We're searching for the biaxial strain in the (001) plane that gives ZrMo5N6 (C2/m) a volume per atom of 10.4 Å³, plus or minus 0.1 Å³, by running PET-OMAD-S in UPET 0.3.1 at several settings. We can only run the calculation at a fixed set of settings, namely -0.8, 0, +0.8 and +1.6 %.

At 0 %, the first calculation comes out at 10.1 Å³.

The current value is too low. It is known that stretching a crystal usually gives it more volume. Following that, the next setting is +1.6 %, with a result of 10.4 Å³.

That meets the target of 10.4 Å³ within the tolerance. The search took two runs in total.